**KI (rock salt): reaching a target Poisson's ratio by varying the share of K replaced by Li**

The task is to find the share of K replaced by Li at which KI (rock salt) has a Poisson's ratio of 0.298. A deviation of 0.004 is allowed. Each run uses PET-OMAD-S in UPET. The calculations can be done only at 0, 25, 75 and 100 %.

We begin with 75 %. This gives 0.267. The value falls short of the target. A second run is needed to see the trend. At 25 % we get 0.297. This result matches 0.298 within the tolerance. So the search is complete.